Question: at which biaxial strain in the (001) plane does the volume per atom of CsClO4 (F-43m) reach 21.01 Å³, within 0.05 Å³? Answered with PW91 calculations in SIESTA 5.4.2. Calculations can be done at 0, +0.8, +1.6 and +2.4 % only.

First run at +0.8 %: 21.12 Å³.

The last result is too high, and stretching a crystal usually gives it more volume. The next run therefore uses 0 % and gives 20.86 Å³. Neither 0 % nor +0.8 % gives a result within the tolerance, although the target of 21.01 Å³ lies between them and no setting lies between the two. The nearer result comes from +0.8 %: 21.12 Å³. Interpolating linearly gives roughly +0.46 % for the setting that would hit the target.